**Tuning the band gap of PbTiO3 (P4mm) by biaxial strain in the (100) plane**

The workflow varies the biaxial strain in the (100) plane for PbTiO3 (P4mm). It stops when the calculated band gap is within 0.006 eV of 3.549 eV. All runs use G0W0@LDA in ABINIT. Before these calculations, the structures had been relaxed with PBE. Only the settings -1.2, 0, +1.2 and +2.4 % are available for runs.

The first run is at 0 %. It gives 3.511 eV.

The result lies below the target. The direction of change is not yet known. The next run, at +2.4 %, gives 3.600 eV.

Fitting a straight line to the last two runs gives an estimate of +1.0 %. The run is made at +1.2 %, the nearest available setting. The result is 3.552 eV.

The result is close enough to the target. The search finishes after three runs.